I search for the biaxial strain in the (001) plane that brings the maximum zone-centre phonon frequency without LO shift of AlGa2As3 (Imm2) to 345.4 cm⁻¹ ± 1.0 cm⁻¹, calculating with PBEsol in GPAW. Runs are available at -1.6, -0.8, 0, +0.8 and +1.6 % and at no other settings.

The first run, at 0 %, gives 355.8 cm⁻¹. This is too high. A single run does not tell me the direction, so I add a run at +0.8 % and get 350.6 cm⁻¹. A linear estimate from the two latest runs gives about +1.60 %. The closest setting I can use is +1.6 %. It gives 345.5 cm⁻¹. It matches the target of 345.4 cm⁻¹ within the tolerance. Search complete.